Searching crystals that contain arsenic for a target estimated Vickers hardness

The aim is to find, among 16 crystals that contain arsenic, one with an estimated Vickers hardness of 18.08 GPa, to within 0.60 GPa. Candidates are calculated one after another with LDA, using VASP. The bulk modulus of each candidate is known from earlier calculations:

```
candidate        structure  bulk modulus (GPa)
B6Sb5As               P3m1              114.86
Al3SbAsP              Imm2               71.72
Al2SbAs               P3m1               63.56
Al4AsP3               Amm2               85.87
Ga4Sb2AsP              I-4               67.70
B4As3N               P-43m              177.70
AlAs           zinc blende               75.34
B3SbAsP               Imm2              140.22
Al2In2SbAs3           Amm2               61.53
AlGaIn2Sb3As          Pmm2               53.05
AlGaIn2Sb2As2         Pmm2               56.85
Al5SbAs2P2           I-4m2               75.69
AlBAs2                 R3m               94.35
Ga3As2P              I-4m2               79.68
Ga2In2SbAs3           Amm2               61.11
In2AsP                P3m1               64.61
```

The choice is guided by a trend seen earlier for crystals that contain arsenic. Those with a higher bulk modulus mostly show a higher estimated Vickers hardness.

For AlGaIn2Sb3As, the first candidate, the result is 3.98 GPa. The result is too low. We move to a crystal with a higher bulk modulus, B3SbAsP (140.22 GPa), which gives 18.07 GPa. That matches the target 18.08 GPa within the tolerance, and the search ends after two runs.